**Determination of the pressure that yields a target volume per atom in Al3Ni2 (P-3m1)**

This section determines the pressure at which the volume per atom of Al3Ni2 (P-3m1) equals 13.51 Å³ to within 0.03 Å³, using PBE calculations in VASP. Only the settings 0, 2, 4 and 6 GPa are accessible to the calculations.

The first run, at 0 GPa, gives 13.88 Å³.

The current value is too high. It is known that pressure lowers the volume per atom. The search therefore moves to 2 GPa, which yields 13.68 Å³.

Linear estimation from the last two results places the target near 3.7 GPa. The closest setting available is 4 GPa, where the value is 13.49 Å³.

The result is within the tolerance, so the search is complete after three runs.